At which biaxial strain in the (0001) plane does the volume per atom of MgZnO2 (R-3m) reach 9.932 Å³, within 0.030 Å³? Calculations with PBEsol in Quantum ESPRESSO answer this. The available settings are limited to 0, +1.5, +3 and +4.5 %.

Starting at 0 % gives 9.531 Å³. The current value is too low. It is known that stretching a crystal usually gives it more volume. The next setting is therefore +1.5 %, giving 9.729 Å³. A straight line through the last two runs reaches the target at about +3.0 %. The nearest available setting, +3 %, gives 9.926 Å³. This is within the tolerance. The search is complete after three runs.